This section determines the biaxial strain in the (110) plane at which SnO2 (rutile) attains a phonon-limited electron mobility at 300 K in the strained plane of 461.11 cm²/(V s), with a tolerance of 4.00 cm²/(V s). All runs use r2SCAN in VASP. The mobility also draws on other calculations: HSE06 bands from VASP, and GGA electron–phonon couplings from Quantum ESPRESSO. The available runs are limited to 0, +1.2, +2.4 and +3.6 %.

A first calculation at 0 % gives 405.56 cm²/(V s).

The opening run sat at one end of the range of settings. Its value is too low. This leaves only the settings on one side. The search continues with +2.4 %, which yields 460.68 cm²/(V s).

The result falls within the tolerance around the target. The search is complete after two runs.